# Setting the strain along [001] under uniaxial stress to obtain a given transverse strain for CuAu (P4/mmm)

The aim is to find the strain along [001] under uniaxial stress that brings the transverse strain of CuAu (P4/mmm) to -0.6 % within 0.1 %. We calculate this with PET-OMAD-S in UPET. We compute this quantity only at -3, -1.5, +1.5 and +3 %.

Starting at -1.5 %, we obtain a value of 0.7 %.

Because a crystal that is stretched in one direction usually shrinks across it and the present value is too high, we choose +1.5 % as the next setting. It gives -0.6 %. The result meets the tolerance, and no further runs are needed.